Calculations with r2SCAN+rVV10 in the unnamed plane-wave code were used to find at which pressure the volume per atom of Sn2SeS (Pmn2_1) came to 23.713 Å³, within 0.200 Å³. Only 0, 2, 4 and 6 GPa were available as settings for the runs.

The search began at 0 GPa, which gave 25.997 Å³. The value so far was too high. Since pressure lowers the volume per atom, the next run used 2 GPa, which gave 24.578 Å³. A linear estimate from the last two runs put the target at about 3.2 GPa, so the next run was at 4 GPa, the closest setting available. It gave 23.585 Å³. That value was close enough to 23.713 Å³, and the search stopped there, having taken three runs.